## Finding a crystal with a given longitudinal speed of sound among crystals of space group Cm

The target is a longitudinal speed of sound of 6.337 km/s, within 0.100 km/s. The candidates are 12 crystals of space group Cm. Each is calculated in turn with PET-MAD-S 1.6 in UPET 0.3.1. The mean nearest-neighbour distances below are taken from earlier calculations, one per candidate.

```
candidate      mean nearest-neighbour distance (Å)
Mg4TeS3                                      2.496
Si5Pb3                                       2.527
Zn4CdSeS4                                    2.364
YGaIn4N6                                     2.076
Ge5C7                                        1.756
Si3Ge7                                       2.408
Cd3Hg2Te4S                                   2.725
Cd2PbTe2Se                                   2.776
Al2Ga4SbAs3P2                                2.423
GaIn3Sb2As2                                  2.601
Nb3VN5                                       2.041
ZnCd4SeS4                                    2.472
```

For crystals of space group Cm, mean nearest-neighbour distances and longitudinal speeds of sound mostly move in opposite directions in earlier results. So a larger mean nearest-neighbour distance points to a lower longitudinal speed of sound. The choice follows this rule. Al2Ga4SbAs3P2 is calculated first. Its longitudinal speed of sound is 5.220 km/s. The value falls short of the target. We pick a smaller mean nearest-neighbour distance. YGaIn4N6 has 2.076 Å and yields 5.706 km/s. This is too low. So a crystal with a smaller mean nearest-neighbour distance comes next. That is Nb3VN5, with a mean nearest-neighbour distance of 2.041 Å. It gives 7.665 km/s. The search is complete, with no crystal found. The bounds on the mean nearest-neighbour distance are 2.041 Å and 2.076 Å. They come from the results so far together with the guiding rule. Every untried candidate lies outside them. The closest result belongs to YGaIn4N6, at 5.706 km/s.